At which pressure does the shortest interatomic distance of Mg2FeH6 (Fm-3m) come to 1.544 Å? The tolerance is 0.001 Å. To answer this, I ran r2SCAN calculations in the unnamed code. The calculations can only be done at -2, -1, 0, 1.8, 4.2, 9, 18 and 60 GPa.

I started at 18 GPa. This gives 1.519 Å. So far the result is too low. Since pressure usually brings the atoms closer together, the next setting should be 9 GPa. The run with 9 GPa gives 1.531 Å. A straight line through the last two runs reaches the target at about −0.8 GPa. The nearest available setting is −1 GPa. It gives 1.547 Å.

The target is bracketed by the runs at −1 GPa and 9 GPa. A run in between, at 1.8 GPa, gives 1.542 Å. A linear estimate from the last two runs puts the target near 0.7 GPa. The closest setting I can use is 0 GPa. The result there is 1.545 Å. This value is close enough to 1.544 Å. No further runs are needed.